Pressure required for a target lattice parameter b of Na6CdSn2 (C2/m)

Target: a lattice parameter b of 5.332 Å for Na6CdSn2 (C2/m), within 0.020 Å, set by pressure. Runs use PBEsol in GPAW. Calculations are available only at 0, 2, 4 and 6 GPa.

First run: 0 GPa, with 5.441 Å. With the value too high and given that pressure usually shortens the lattice parameters, the next run uses 2 GPa. It gives 5.320 Å.

This meets the target within the tolerance, and no further runs are needed. Between the runs, interpolation gives 5.332 Å at about 1.80 GPa.